Here the aim is to find, among 13 crystals that contain gallium, one with a minimum direct gap of 1.00 eV, within 0.10 eV. The calculations use PBEsol in VASP 6.6.1 and cover one candidate at a time. Below, the volume per atom of each candidate is given. All values stem from earlier calculations.

| candidate | structure | volume per atom (Å³) |
|---|---|---|
| Ga2Cu2TeS3 | C2 | 20.190 |
| GaN | R3m | 11.360 |
| Ga5InAs6 | R3 | 23.539 |
| Al3GaSb4 | I-42m | 29.165 |
| AlGaAg2S4 | I-42m | 20.768 |
| Al2Ga3Sb3P2 | Imm2 | 25.102 |
| Al2Ga3N5 | R3m | 11.011 |
| ScGaSiGeO7 | P1 | 11.321 |
| ScGa2N3 | P3m1 | 12.318 |
| Al4GaP5 | Cm | 20.400 |
| Al2GaInN4 | P2/m | 9.684 |
| Ga4Sb2AsP | Cm | 24.708 |
| SrLaGaO4 | I4mm | 13.161 |

Earlier work on crystals that contain gallium gives a rule. A larger volume per atom mostly means a smaller minimum direct gap. The search follows this rule.

The first candidate is SrLaGaO4. Its minimum direct gap comes out as 3.49 eV.

The result is too high. The next candidate is Al3GaSb4, with a larger volume per atom of 29.165 Å³. It gives 0.94 eV.

This crystal fits. Two runs were made in all.